For NaTaN2 (R-3m), which pressure brings the change in volume per atom to −1.836 %, give or take 0.200 %? We find out by running PBEsol in VASP 6.6.1. Only the settings 2.5, 5, 7.5 and 10 GPa can actually be computed here.

A first run at 5 GPa comes out at −3.414 %. The value is too low, and one run alone does not show the direction, so we add a run at 10 GPa. Result: −6.273 %. Drawing a straight line through the last two results, we expect the target at about 2.2 GPa. At 2.5 GPa, the nearest setting we can use, the result is −1.784 %. This is within the tolerance, and no further runs are needed.